Using PBE in VASP, we look for the pressure that brings the band gap of TaAlO4 (P-4m2) to 3.15 eV, within 0.01 eV. We treat the settings as a discrete list: 0, 4, 8, 12 and 16 GPa. A run at any value outside this list is not possible.

We start with 0 GPa and obtain 3.00 eV. Our first choice is the setting at one end of the range, and the result is too low. Only one side is left to search. We continue with 8 GPa, which gives 3.08 eV. We fit a straight line to the last two runs and read off about 15.0 GPa. The run at 16 GPa, nearest to that, gives 3.15 eV. With this value inside the tolerance, the search is complete after three runs.